**Which pressure brings the lattice parameter a of AlInAs2 (P-4m2) to a set value**

Using r2SCAN in VASP 6.6.1, we calculate the lattice parameter a of AlInAs2 (P-4m2) at several values of the pressure until it reaches 4.05 Å, within 0.01 Å. Here the available settings are 0, 2, 4, 6 and 8 GPa, and results exist for no others.

A first calculation at 0 GPa yields 4.16 Å.

We know that pressure usually shortens the lattice parameters. With the value so far too high, this tells us to continue with 2 GPa, and that run yields 4.12 Å.

The linear estimate from the last two runs is about 5.5 GPa, so the next run is at the nearest available setting, 6 GPa. It gives 4.06 Å.

With this result inside the tolerance, the search is finished.